Screening of crystals that contain lutetium for a prescribed minimum direct gap

Objective: identify which of 11 crystals that contain lutetium has a minimum direct gap of 4.5 eV, within 0.2 eV. The minimum direct gap is calculated for one candidate at a time with PBEsol in GPAW.

The candidates and their formation energy, as obtained in earlier calculations:

| candidate | structure | formation energy (eV/atom) |
|---|---|---|
| LuScAl2O6 | I-42m | −3.21 |
| LuNiSb | half-Heusler | −0.91 |
| Lu2CdSe4 | spinel | −1.44 |
| CsLuC2O6 | C2/c | −2.19 |
| LaLuCu2Te2O2 | P4mm | −1.83 |
| LuScF6 | P-3m1 | −3.91 |
| LuScB2O6 | R-3 | −3.10 |
| LaLuAl2O6 | R32 | −3.32 |
| LuPO4 | I4_1/amd | −3.03 |
| LuScAl2Se6 | P2_1/c | −1.14 |
| LuBS3 | R-3c | −1.15 |

Earlier results for crystals that contain lutetium show that those with a higher formation energy mostly have a smaller minimum direct gap. This guides the choice of candidates.

1. Candidate 1: LuBS3. Calculated minimum direct gap: 2.4 eV.
2. Since the value falls short of the target, the search moves to a lower formation energy. CsLuC2O6, at −2.19 eV/atom, gives 4.6 eV.

This crystal is the one sought, and the search ends.